The question is which of 12 crystals that contain tantalum has a density of 5.72 g/cm³, within 0.30 g/cm³. The density is calculated for one candidate at a time, with PW91 in GPAW. The mean atomic mass of all candidates is already available. It is listed below.

```
candidate         mean atomic mass (u)
TiTaCo6 (P-6m2)                  72.80
ZrTaGe2 (P4/mmm)                104.36
TaMoC2 (P4/mmm)                  75.23
TaIn (CsCl type)                147.88
K2TaNbO6 (Fm-3m)                 44.80
TaGe (P6_3/mmc)                 126.79
NaTaO3 (R-3)                     50.39
LiTaO3 (R3c)                     47.18
TaC (rock salt)                  96.48
KTaO3 (R-3)                      53.61
ZrTaSi2 (P4/mmm)                 82.09
HfTaCN (P3m1)                    96.36
```

We use a rule from earlier results for crystals that contain tantalum. In these crystals, the density mostly rises with the mean atomic mass. So a higher mean atomic mass points to a higher density.

ZrTaSi2 is the first candidate. It gives a density of 7.48 g/cm³. The result is too high. The search moves to a lower mean atomic mass. The next candidate is TiTaCo6, at 72.80 u. It yields 10.24 g/cm³. The result for TiTaCo6 moved away from the target. This goes against the rule of thumb. So the mean atomic mass is not all that counts. The search goes on. Since the result is too high, the next candidate has a lower mean atomic mass. It is K2TaNbO6, whose mean atomic mass is 44.80 u. The calculation gives 5.73 g/cm³. The value meets the target of 5.72 g/cm³. The search ends with this crystal.